### A screen of films with (100) faces by ionisation energy

Using PBEsol in GPAW 26.7.0, we calculate the ionisation energy of 12 films with (100) faces one by one until one reaches 7.903 eV, within 0.200 eV.

Previous calculations provide the mean nearest-neighbour distance of each candidate. They are listed in the table below.

```
candidate       crystal structure    film  mean nearest-neighbour distance (Å)
Ca2Sb(100)                 I4/mmm   4.7 Å                               3.0914
GeO2(100)                P4_32_12   5.0 Å                               1.7772
HfTiO4(100)                Pmn2_1   7.8 Å                               1.8501
NaZnAs(100)                P4/nmm   6.2 Å                               2.6386
Cd3Br4F2(100)              I4/mmm   7.9 Å                               2.4116
SrAlGaSe4(100)             P4/nbm  15.3 Å                               2.5194
RbLiS(100)                 P4/nmm  10.9 Å                               2.6892
SnO2(100)                  rutile  11.9 Å                               2.0390
Cd5SeS4(100)                 Imm2   8.3 Å                               2.4788
SiGeN2O(100)                 P2_1  14.4 Å                               1.6972
SnSiO4(100)                   I-4  10.5 Å                               1.7013
SiO2(100)                P4_12_12  10.0 Å                               1.5951
```

To choose among the candidates, we use what earlier results for films with (100) faces show: a larger mean nearest-neighbour distance mostly comes with a lower ionisation energy.

For Cd3Br4F2(100), the first candidate, the calculated ionisation energy is 7.129 eV. That is too low, so the next candidate has a smaller mean nearest-neighbour distance: SnO2(100), with 2.0390 Å. It gives 8.072 eV. This crystal is the one that was looked for, so the search ends here.